The question: at which biaxial strain in the (0001) plane does the band gap of Cd2GeSnO6 (R3) reach 0.805 eV, within 0.010 eV? Calculations with PBE in GPAW answer it. Runs are available only at 0, +0.8, +1.6 and +2.4 %.

We begin at 0 %. The result is 1.074 eV. The first run used an extreme setting. Its value is too high. Only settings on one side remain. The next run uses +0.8 %. It gives 0.994 eV.

A linear estimate from the last two runs points to about +2.69 %. The closest setting we can use is +2.4 %. The result there is 0.804 eV. The result is close enough to 0.805 eV. The search is complete after three runs.

All runs so far are collected below in the order in which they were carried out.

```
strain (%)  band gap (eV)
0                   1.074
0.8                 0.994
2.4                 0.804
```